Using LDA in Quantum ESPRESSO, we calculate the surface energy of 8 films that contain tungsten one at a time until we find one that reaches 1.64 J/m² within 0.10 J/m². Before starting, we list the mean nearest-neighbour distance of each candidate, which is known from earlier calculations.

```
candidate	crystal structure	film	mean nearest-neighbour distance (Å)
Nb2W3Mo2(001)	C2/m	14.0 Å	2.64
WAs(110)	I4_1md	5.9 Å	2.50
AlCoW(0001)	P3_112	8.5 Å	2.47
ReW2(001)	Fmmm	13.2 Å	2.65
WMoC2S2(010)	Cm	5.6 Å	1.89
Sr2MgWO6(100)	I4/m	11.0 Å	1.99
WMo4(010)	Fmmm	4.4 Å	2.54
WPbO4(001)	I4_1/a	11.6 Å	1.91
```

Since earlier results for films that contain tungsten mostly pair a larger mean nearest-neighbour distance with a higher surface energy, we can use the mean nearest-neighbour distance to steer the search among these candidates.

1. For the first candidate, Nb2W3Mo2(001), the surface energy comes to 3.98 J/m².
2. This is too high, so a crystal with a smaller mean nearest-neighbour distance is chosen next: Sr2MgWO6(100), with a mean nearest-neighbour distance of 1.99 Å. It gives 1.60 J/m².

That falls within the tolerance, so the search ends here with this crystal after two runs.